The Young's modulus of LaS (rock salt) should come to 79 GPa, give or take 2 GPa. We vary the share of S replaced by Te and compute the Young's modulus with PET-OMAD-S in UPET. The search is limited to 0, 25, 75 and 100 %. Runs at other settings are not possible.

Starting at 100 % yields 42 GPa. After a first run at the end of the range that came out too low, only one direction is left. 25 % gives 62 GPa. The last step went the right way but not far enough. The next run, at 0 %, gives 80 GPa. This is within the tolerance, so the search ends.

The following table gives every run in sequence.

```
share replaced (%)  Young's modulus (GPa)
100                                    42
25                                     62
0                                      80
```